We want the thickness of a film with (11-20) faces at which VN (WC type) has a density of states near the Fermi level of 0.800 states/eV per atom, give or take 0.020 states/eV per atom. To find it we run PBE calculations with VASP. Keep in mind, though, that runs are possible at 4.1, 5.5, 6.9 and 8.2 Å and nowhere in between.

Our opening run at 4.1 Å yields 1.070 states/eV per atom. The first run lay at the limit of the available settings, and its value is too high. Of the settings left, 6.9 Å is taken next. The result is 0.695 states/eV per atom. So the target lies between the results at 4.1 Å and 6.9 Å, and the next run goes at 5.5 Å, in between. It gives 0.803 states/eV per atom. This lands close enough to 0.800 states/eV per atom, so we are done after three runs.